A screen of point defects in crystals that contain sulfur for a chosen change in volume per atom

To find a crystal among 11 point defects in crystals that contain sulfur with a change in volume per atom of -1.6 % to within 0.2 %, sequential r2SCAN+rVV10 calculations were carried out in VASP 6.6.1.

Prior calculations supplied the distance to the site's neighbours for the candidates, which is tabulated as follows.

| candidate | crystal structure | defect | mean distance to neighbours (Å) |
|---|---|---|---|
| HfS2 | CdI2 type | Ni-doped, cell of 27 atoms | 2.34 |
| SnPS3 | R-3 | Ga-doped, cell of 30 atoms | 2.73 |
| ZnPbS2 | R3m | Br-doped, cell of 28 atoms | 2.70 |
| W2Te2SeS | P3m1 | Br-doped, cell of 24 atoms | 2.66 |
| Gd2SO2 | P-3m1 | 8.33% N | 2.35 |
| In2SeS | P-6m2 | 25% Hg | 2.64 |
| HfSeS | Cm | 11.1% N | 2.04 |
| PdGeS3 | C2/m | 25% Pt | 2.33 |
| VPtS4 | P-3m1 | Fe-doped, cell of 24 atoms | 2.28 |
| Pt2Se3S | P3m1 | 16.7% Br | 2.72 |
| PtTeS | P3m1 | 25% Sb | 2.68 |

The selection relied on a trend observed earlier for point defects in crystals that contain sulfur: where the distance to the site's neighbours was larger, the change in volume per atom was mostly larger as well. The calculation for Br-doped W2Te2SeS, the first candidate, yielded 1.2 %. Since the value exceeded the target, the next candidate was chosen with a smaller distance to the site's neighbours. The calculation for Ni-doped HfS2 (2.34 Å) yielded -1.7 %. The result met the target of -1.6 % within the tolerance, and this crystal was taken as the one sought.